A screen of crystals that contain chlorine for a given volume per atom

We look for a volume per atom of 19.495 Å³, within 0.600 Å³, among 14 crystals that contain chlorine. Each candidate is calculated separately. The method is PBEsol, the unnamed program. The table gives the known mean atomic mass of each candidate.

| candidate | mean atomic mass (u) |
|---|---|
| Cs2AuPCl6 (P4/mmm) | 70.6 |
| Ag2Cl3 (R-3c) | 64.4 |
| Ba2Cl3F (Pmc2_1) | 66.7 |
| Ba2ClF3 (R3m) | 61.2 |
| Cs3SrPb2Cl9 (P-3m1) | 81.3 |
| Ba2Fe2Se2Cl2O (I4/mmm) | 70.1 |
| CsPbCl3 (R3m) | 89.3 |
| NaCl (rock salt) | 29.2 |
| BaSrIClF2 (Pm) | 70.9 |
| HgPb2Cl6 (I4/mmm) | 92.0 |
| CsAg2ICl2 (P2_1/m) | 91.1 |
| Na2LiSc3N3Cl3 (Cm) | 28.0 |
| Ca5Br8Cl2 (P4/n) | 60.7 |
| Cs4HfGeCl12 (R-3m) | 67.1 |

Earlier results for crystals that contain chlorine show a pattern. Those with a higher mean atomic mass mostly have a larger volume per atom. We use this to choose the next candidate.

Our first choice is Cs3SrPb2Cl9. The calculated volume per atom is 35.520 Å³. This is too high. So we pick a crystal with a lower mean atomic mass: Na2LiSc3N3Cl3, with 28.0 u. It gives 15.342 Å³. This lies below the target. So we move to a higher mean atomic mass. NaCl has 29.2 u and gives 21.974 Å³. After three runs, the search stops. The results and the search rule point to a mean atomic mass between 28.0 u and 29.2 u. None of the remaining candidates lies there. The nearest value came from NaCl: 21.974 Å³.